To find the pressure at which Zr3TiO8 (P-4m2) has a lattice parameter a of 3.499 Å (within 0.002 Å), I ran a series of PBEsol calculations in Quantum ESPRESSO. Please keep in mind that only 0, 2.5, 5, 7.5 and 10 GPa can be computed. Intermediate settings are not accessible.

At 0 GPa, the calculation gives 3.531 Å.

Because pressure usually shortens the lattice parameters, and the current value is too high, the appropriate next step is 5 GPa. The run there gives 3.509 Å.

A straight line through the last two runs reaches the target at about 7.3 GPa. The nearest available setting is 7.5 GPa, which gave 3.498 Å.

With the result inside the tolerance, the search stops at this point.